### Pressure as a handle on the minimum optical phonon frequency of LaBO3 (Pnma)

The goal is a minimum optical phonon frequency of 91 cm⁻¹, within 1 cm⁻¹, for LaBO3 (Pnma). The setting to adjust is the pressure, and each run uses SevenNet-0 in SevenNet. Keep in mind that calculations are possible at 0, 1.5, 3 and 6 GPa only.

Starting at 0 GPa, the result is 81 cm⁻¹.

Since the starting setting was an extreme one and its result came out too low, the search can only move in one direction. Trying 1.5 GPa gives 87 cm⁻¹.

Drawing a straight line through the last two results gives an estimate of about 2.5 GPa. We run at 3 GPa, the nearest available setting, and get 91 cm⁻¹.

With this, the result is within the tolerance and we stop after three runs.